Search among crystals of two elements for a set maximum zone-centre phonon frequency without LO shift

Which of 13 crystals of two elements has a maximum zone-centre phonon frequency without LO shift of 329.34 cm⁻¹, to within 20.00 cm⁻¹? Each candidate is calculated in turn with rev-vdW-DF2 in VASP.

Earlier calculations give the following mean nearest-neighbour distance for the candidates:

```
candidate  structure  mean nearest-neighbour distance (Å)
Sb2O3          Fd-3m                                 2.02
GeS           P6_3mc                                 2.48
ZnCl2           R-3m                                 2.47
TiSe2      CdI2 type                                 2.55
NiBr2           R-3m                                 2.53
SnO2          rutile                                 2.08
SiC         P6_3/mmc                                 1.79
CrSe2       P6_3/mmc                                 2.42
CrBr2         rutile                                 2.58
Bi2S3           R-3m                                 2.79
CuW        CsCl type                                 2.62
RuS2            Pa-3                                 2.27
Cd2Pd         I4/mmm                                 2.81
```

Earlier results for crystals of two elements show that those with a larger mean nearest-neighbour distance mostly have a lower maximum zone-centre phonon frequency without LO shift, which guides the choice of candidate.

Starting with Cd2Pd, the result is 142.27 cm⁻¹. The result falls short of the target, so a crystal with a smaller mean nearest-neighbour distance is needed. CrBr2, with 2.58 Å, gives 227.33 cm⁻¹. A linear estimate from the last two results points to a mean nearest-neighbour distance of roughly 2.30 Å. The closest remaining candidate is RuS2, at 2.27 Å, which gives 424.22 cm⁻¹. Drawing a straight line through the two latest results gives a mean nearest-neighbour distance of about 2.42 Å. CrSe2, with 2.42 Å, is the nearest of those remaining and gives 394.38 cm⁻¹. Since this lies above the target, the next candidate is GeS, with a larger mean nearest-neighbour distance of 2.48 Å. It gives 330.27 cm⁻¹. With this result the crystal sought has been found, and the search ends.